## Selecting among crystals that contain silicon by maximum zone-centre phonon frequency without LO shift

To find which of 9 crystals that contain silicon has a maximum zone-centre phonon frequency without LO shift of 865 cm⁻¹ within 20 cm⁻¹, candidates are calculated singly with PBE+D3 in CP2K 2026.2.

The following values of mean nearest-neighbour distance come from earlier calculations on the candidates.

| candidate | structure | mean nearest-neighbour distance (Å) |
|---|---|---|
| SiSn3C4 | P-43m | 2.03 |
| SiSnC2 | R3m | 1.83 |
| SiSn | R-3m | 2.49 |
| SiSnC2 | P6_3mc | 1.96 |
| SiPbP2 | P3m1 | 2.36 |
| SiGeAs2Cl2 | C2 | 2.18 |
| SiC | R-3m | 1.76 |
| Si2Ge3C | Imm2 | 2.22 |
| BaSi2 | CdI2 type | 2.72 |

For crystals that contain silicon, earlier results link the mean nearest-neighbour distance to the maximum zone-centre phonon frequency without LO shift: where the mean nearest-neighbour distance is larger, the maximum zone-centre phonon frequency without LO shift is mostly lower. The choice of candidates follows this. First, SiSn is calculated: 441 cm⁻¹. The target lies above this value, so SiSnC2 (R3m), at a smaller mean nearest-neighbour distance of 1.83 Å, is calculated next: 870 cm⁻¹. This is the crystal sought. The search took two runs.